We want to find the pressure at which ZnSnB4 (Pmmm) has a lattice parameter b of 3.864 Å, give or take 0.010 Å. To find it, we run optB88-vdW calculations in VASP. The available settings are limited to 0, 4, 8 and 16 GPa.

The first run, at 0 GPa, gives 3.930 Å. Our current value is too high, and pressure usually shortens the lattice parameters. The search therefore moves to 4 GPa, which gives 3.864 Å. The result is close enough to the target, so we are done after two runs.